This brief looks for the pressure at which NbAl4Mo (F222) has a mean nearest-neighbour distance of 2.716 Å, to within 0.004 Å. The calculations use MACE-MPA-0 and are run with MACE. For reference, the available settings are 0, 5, 10 and 15 GPa, and no others.

At 15 GPa, the first calculation yields 2.644 Å. A value that is too low calls for a change of setting, and pressure usually brings the atoms closer together. The next choice is 5 GPa, with a result of 2.691 Å. A straight line through the last two runs reaches the target at about -0.3 GPa. The nearest available setting is 0 GPa, which gives 2.716 Å. With this, the target of 2.716 Å is reached within the tolerance, and no further runs are needed.